Objective: identify which of 10 films that contain chlorine has a surface energy of 0.211 J/m², within 0.020 J/m². The surface energy is calculated with PBEsol in Quantum ESPRESSO 7.5, one candidate at a time. Known mean nearest-neighbour distances of the candidates, from earlier calculations, are as follows.

| candidate | crystal structure | film | mean nearest-neighbour distance (Å) |
|---|---|---|---|
| LiCl(110) | rock salt | 5.4 Å | 2.460 |
| Ca2CuCl2O2(100) | I4/mmm | 3.8 Å | 2.252 |
| Ti2NCl(10-10) | P-3m1 | 10.5 Å | 2.129 |
| SrClF(11-20) | P6_3/mmc | 8.2 Å | 2.537 |
| CsSrCl3(110) | Cmcm | 12.4 Å | 2.914 |
| Cs2WCl6(110) | Fm-3m | 3.6 Å | 2.593 |
| Ba2TlPCl2(11-20) | P-6m2 | 4.4 Å | 2.986 |
| KCl(001) | rock salt | 9.3 Å | 3.100 |
| Na5BrCl4(11-20) | R-3m | 4.0 Å | 2.651 |
| PbCl2(100) | Pnma | 15.1 Å | 2.794 |

Earlier results for films that contain chlorine show that a larger mean nearest-neighbour distance mostly goes with a lower surface energy. This guides the choice among films that contain chlorine. First run: SrClF(11-20), giving 0.535 J/m². The result is above the target, so the next candidate has a larger mean nearest-neighbour distance: KCl(001), at 3.100 Å. It gives 0.131 J/m². Joining the last two results by a straight line gives a mean nearest-neighbour distance of roughly 2.989 Å for the target. The closest candidate left is Ba2TlPCl2(11-20), with 2.986 Å. It gives 0.351 J/m². The mean nearest-neighbour distance window set by the results and the search rule, 2.986 Å to 3.100 Å, contains no untried candidate, so the search ends without a match. The closest result was for KCl(001), which gave 0.131 J/m².